# Biaxial strain in the (001) plane required for a target density in InF3 (ReO3 type)

For InF3 (ReO3 type), runs with PBEsol in GPAW were used to locate the biaxial strain in the (001) plane that gives a density of 4.312 g/cm³ ± 0.010 g/cm³. The search is restricted to the computed settings, namely -3.6, -2.4, -1.2 and 0 %.

The search begins at 0 %, where the result is 4.033 g/cm³. As stretching a crystal usually lowers its density, and the value obtained so far was too low, the search continued with -2.4 %. The result was 4.212 g/cm³. From the last two points, a linear estimate puts the target at roughly -3.7 %. The nearest setting is -3.6 %, where the result is 4.306 g/cm³. This is within the tolerance, and the search ends here.

The runs described above are listed in the table below in the order in which they were carried out.

\begin{tabular}{lr}
\hline
strain (\%) & density (g/cm³) \\
\hline
0 & 4.033 \\
-2.4 & 4.212 \\
-3.6 & 4.306 \\
\hline
\end{tabular}